We searched for the strain along [100] under uniaxial stress that gave Al3Ga3Sb2As3P (Cm) a volume per atom of 24.28 Å³, within 0.04 Å³. The calculations used PET-MAD-S 1.6+D3(BJ) in UPET 0.3.1. We could run the calculations at -3, -1.5, 0, +1.5 and +3 % and at no other settings.

First we tried 0 %. That gave 23.93 Å³.

So far the result was too low. It is known that stretching a crystal usually gives it more volume. That pointed to +1.5 % as the next setting. The run gave 24.12 Å³.

From the last two runs, a straight line gave about +2.8 %. We took +3 %, the closest available. It gave 24.31 Å³.

This was within the tolerance. The search stopped.

Here is the full record of runs, from first to last.

```
strain (%)  volume per atom (Å³)
0                          23.93
1.5                        24.12
3                          24.31
```